The question to be answered is at which pressure the change in volume per atom of Ga3InSe3S (P3m1) reaches -9.35 %, within 0.40 %. It is answered by calculations with LDA in CP2K 2026.2. It is assumed that runs are possible at 1.5, 3, 4.5 and 6 GPa and at no other settings.

The first run, at 1.5 GPa, gives -4.21 %. The first run is made at an extreme setting and yields a value that is too high. The remaining settings all lie on one side of it, so 3 GPa is chosen next. The result is -7.14 %.

The linear estimate from the last two runs is about 4.1 GPa. Since 4.5 GPa is the nearest available setting, it is chosen, and it gives -9.48 %. This is within the tolerance, and the search is ended.